Calculations with SevenNet-l3i5 in SevenNet are used to determine the thickness of a film with (110) faces at which Ni2HgSi (P4/mmm) has a surface energy of 0.530 J/m², to within 0.001 J/m². Calculations are available only at the following settings: 4, 8.1, 12.1 and 16.1 Å.

A first calculation at 8.1 Å gives a value of 0.547 J/m². Being above the target, this result calls for a second run to fix the direction. At 4 Å, the value is 0.790 J/m². The last step went the wrong way, so the next run is on the other side, at 16.1 Å. It gives 0.530 J/m². With the result now inside the tolerance, the search ends. It required three runs in all.